**Which of the crystals of space group P-3m1 has the required density**

The problem is to find which of 15 crystals of space group P-3m1 has a density of 5.68 g/cm³, within 0.20 g/cm³. The density is calculated with PET-OMat-S in UPET, for one candidate at a time.

The known values of the mean atomic mass for the candidates are given in the following table.

\begin{tabular}{lr}
\hline
candidate & mean atomic mass (u) \\
\hline
KAgCl2 & 54 \\
Ni3PdSi2 & 56 \\
Rh3Si2 & 73 \\
InCuSn2 & 104 \\
GaAuTe2 & 130 \\
KLiNb2Se4 & 68 \\
SrMg2As2 & 57 \\
ZnNiSn2 & 90 \\
NaLiCu2Te2 & 69 \\
Mg2ZnTeSe2 & 67 \\
ZrTa & 136 \\
HfMoP2 & 84 \\
ZrTiC2 & 41 \\
NbCrSi4N6 & 28 \\
Nb2VN3 & 46 \\
\hline
\end{tabular}

The choice is guided by a tendency seen in earlier results for crystals of space group P-3m1: a higher mean atomic mass mostly goes with a higher density. Starting with Nb2VN3, we obtain 7.49 g/cm³. As the result is too high, we proceed to NbCrSi4N6, whose mean atomic mass of 28 u is lower. The calculation gives 5.14 g/cm³. A linear estimate from the last two results places the target near a mean atomic mass of 32 u. The closest remaining candidate is ZrTiC2, with 41 u. It yields 5.81 g/cm³. This crystal is therefore the one sought, and the search ends here.